Among 12 crystals of two elements, the aim was to find one whose longitudinal speed of sound is 5.87 km/s, give or take 0.20 km/s. Each candidate was calculated in turn with PET-MAD-S 1.6+D3(BJ), using UPET. Earlier calculations already give us the volume per atom for every candidate, listed here:

\begin{tabular}{lr}
\hline
candidate & volume per atom (Å³) \\
\hline
AlSb (wurtzite) & 29.09 \\
MgTe (rock salt) & 25.73 \\
GeC (P6\_3mc) & 11.80 \\
SnC (zinc blende) & 15.94 \\
Mg2Si (antifluorite) & 20.76 \\
InSb (wurtzite) & 34.39 \\
RuSb2 (Pnnm) & 21.19 \\
CaSe (rock salt) & 25.72 \\
GaSb (wurtzite) & 28.42 \\
TaP (I4\_1md) & 15.41 \\
AlAs (wurtzite) & 22.61 \\
GaP (zinc blende) & 19.92 \\
\hline
\end{tabular}

Past results for crystals of two elements show the volume per atom and longitudinal speed of sound moving in opposite directions for the most part, with a larger volume per atom generally meaning a lower longitudinal speed of sound. That shaped the order of the search.

For GaSb, the first candidate, the longitudinal speed of sound came out as 4.09 km/s.

With the result too low, I turned to GaP, which has a smaller volume per atom (19.92 Å³), and obtained 5.94 km/s.

So this is the crystal in question, and the search ended after two runs.